We look for the pressure at which Al4C3 (R-3m) has a maximum zone-centre phonon frequency without LO shift of 884 cm⁻¹. A deviation of up to 5 cm⁻¹ is accepted. The calculations use PBEsol in VASP 6.6.1. Runs can be carried out at 0, 5, 10, 15 and 20 GPa and at no other settings.

The search starts at 0 GPa. The result is 858 cm⁻¹. The first run was made at a setting at one end of the range, and its value was too low, so only settings on one side remain. The next run therefore uses 5 GPa, which gives 887 cm⁻¹. This is within the tolerance of the target. The search stops here. An interpolation between the runs puts exactly 884 cm⁻¹ at about 4.48 GPa.